## Finding the biaxial strain in the (0001) plane that gives PtSnS4 (P-3m1) the wanted minimum direct gap

At what biaxial strain in the (0001) plane does the minimum direct gap of PtSnS4 (P-3m1) come to 1.22 eV, within 0.01 eV? This is settled by calculations with VASP using PBE+D3(BJ). Only the settings -1, 0, +1 and +2 % are accessible to the calculations, which restricts the comparison to these points.

Starting at 0 %, one obtains 1.33 eV. The result exceeds the target, but one run alone does not reveal which way to move, so a further calculation at −1 % follows and gives 1.39 eV. A straight line through the last two runs reaches the target at about +1.8 %, and the nearest available setting, +2 %, gives 1.16 eV. Linear estimation from the two most recent results places the target near +1.2 %. The closest setting on offer is +1 %, where the result is 1.22 eV. As this result falls within the tolerance around the target of 1.22 eV, the search stopped at this point.

The following table gathers all of the runs just described, kept in their original sequence.

| strain (%) | minimum direct gap (eV) |
|---|---|
| 0 | 1.33 |
| −1 | 1.39 |
| 2 | 1.16 |
| 1 | 1.22 |